Screening crystals of three elements for a crystal with a given elastic constant C11

The aim is to find which of 11 crystals of three elements has an elastic constant C11 of 126.49 GPa within 10.00 GPa. Calculations with PBE in SIESTA 5.4.2 treat the candidates one after the other.

Earlier calculations provide the volume per atom of each candidate, listed in the following table.

```
candidate	volume per atom (Å³)
Cu2GeO4 (I-42m)	12.40
Al4Sb3As (P3m1)	28.83
YAlO3 (cubic perovskite)	10.32
Al2CdSe4 (spinel)	23.67
NaSnP (P6_3mc)	26.37
ZrCdO3 (R32)	13.76
PbZrO3 (cubic perovskite)	14.73
GaAlSb2 (P-4m2)	30.51
Zn2AsBr (R-3m)	20.68
LaZn3Si2 (P6/mmm)	18.44
AgWO3 (cubic perovskite)	12.25
```

The choice of candidates follows a trend seen in earlier results for crystals of three elements. In these, a larger volume per atom usually comes with a lower elastic constant C11. The search begins with GaAlSb2, which yields 90.70 GPa. Since the result is too low, the next candidate has a smaller volume per atom. Al4Sb3As (28.83 Å³) gives 95.93 GPa. From a straight line through the two most recent results, the target corresponds to a volume per atom of about 19.01 Å³. The closest remaining crystal is LaZn3Si2 (18.44 Å³), with a result of 120.80 GPa. The crystal thus meets the target of 126.49 GPa, and no further candidate is needed.